Using PBE in GPAW 26.7.0, we search for the share of Zn replaced by Cd that brings the band gap of MgZn5O6 (Cm) to 0.14 eV, accepting any result within 0.04 eV. The available settings are 0, 40, 60, 80 and 100 %, and any answer must come from this list.

The first run, at 80 %, gives 0.26 eV.

This is too high. A single run says nothing about which way the value moves, so we tried 40 % as well and got 0.59 eV.

Taking a straight line through the last two runs, we expect the target near 95 %. The run at 100 %, the nearest setting available, gives 0.16 eV.

This result is inside the tolerance, so the search is complete.